## Selection of a crystal with a given band gap from crystals of space group P-43m

Target: band gap of 2.6 eV, tolerance 0.1 eV. Candidates: 13 crystals of space group P-43m. Method: SCAN. Program: GPAW. Calculations are made one candidate at a time. Structures used in these calculations had been relaxed with PBE.

The following table gives the mean atomic mass of every candidate, which is available in advance.

| candidate | mean atomic mass (u) |
|---|---|
| ZnCd3Te4 | 114.1 |
| Al4Sb3P | 63.0 |
| Zr4H7O | 32.3 |
| Al3GaSb4 | 79.7 |
| AlBi3N4 | 88.7 |
| NaLi7O4 | 11.3 |
| Al4As3P | 45.5 |
| Na5Li3O4 | 16.6 |
| ZnCd3Se4 | 89.8 |
| Ni4N | 49.8 |
| Na7LiO4 | 19.3 |
| Y3AlN4 | 43.7 |
| Hf4H7O | 61.4 |

In earlier results for crystals of space group P-43m, crystals with a higher mean atomic mass mostly had a smaller band gap, and this is used to direct the search.

1. Candidate 1: Al4As3P. Calculated band gap: 1.7 eV.
2. Below target. Selecting a lower mean atomic mass: Na7LiO4, mean atomic mass 19.3 u, result 2.6 eV.

The search is complete: the crystal sought has been identified after two runs.